## Locating the strain along [001] under uniaxial stress at which Al3InSb4 (Amm2) reached the desired minimum direct gap

In this section, the strain along [001] under uniaxial stress was sought at which the minimum direct gap of Al3InSb4 (Amm2) reached 0.576 eV to within 0.007 eV. The runs were made with PBE in VASP 6.6.1. No settings other than -1, 0, +1 and +2 % could be used for the runs.

A first run was made at +1 %. It gave 0.627 eV. As the result lay above the target and the direction was not yet known, a second run was made at +2 %. This gave 0.575 eV. This met the target: at +2 %, the value was 0.575 eV, after two runs in all.